The aim is to find, among 12 films that contain sulfur, one with an ionisation energy of 5.3 eV, to within 0.1 eV. Candidates are calculated one after another with r2SCAN, using the unnamed code. The table below collects the mean nearest-neighbour distance for every candidate, as found in earlier calculations.

| candidate | crystal structure | film | mean nearest-neighbour distance (Å) |
|---|---|---|---|
| Sn2SeS(11-20) | R-3m | 4.2 Å | 2.660 |
| Ag2GeTeS2(100) | Imm2 | 4.1 Å | 2.314 |
| Ca2SF2(11-20) | P-3m1 | 9.7 Å | 2.381 |
| KBiS2(10-10) | R-3m | 3.6 Å | 2.695 |
| SnSeS(110) | Imma | 10.6 Å | 2.571 |
| Cd5TeSeS3(11-20) | R3m | 4.2 Å | 2.516 |
| Cd2SeS(110) | P4/mmm | 8.3 Å | 2.717 |
| MgCdSeS(11-20) | P3m1 | 12.5 Å | 2.473 |
| Mg2CdSeS2(010) | Cmc2_1 | 7.1 Å | 2.417 |
| La5Bi5S2O18(001) | – | 10 Å, S at the surface | 2.162 |
| HgSO4(100) | Pmn2_1 | 13.1 Å | 1.610 |
| ZnCd2Se2S(100) | I-4m2 | 6.3 Å | 2.472 |

In previous results for films that contain sulfur, the ionisation energy is mostly lower when the mean nearest-neighbour distance is larger. That trend guides which candidate to try.

1. First calculated: Mg2CdSeS2(010), giving 6.5 eV.
2. Since the value lies above the target, we take Cd2SeS(110), whose mean nearest-neighbour distance is larger at 2.717 Å. Its result is 5.3 eV.

So this crystal meets the target 5.3 eV, and no further candidates need to be checked.